The question is at which pressure the lattice parameter c of Ga3In2As3P2 (Imm2) reaches 28.594 Å, within 0.020 Å. I answered it with PBEsol calculations in VASP. The set of possible settings is fixed: 0, 1, 2 and 4 GPa.

At 4 GPa, the first calculation gives 28.377 Å. So far the value is too low. The next setting follows from the fact that pressure usually shortens the lattice parameters, which points to 2 GPa. Its result is 28.599 Å. With this result inside the tolerance, the search is complete after two runs.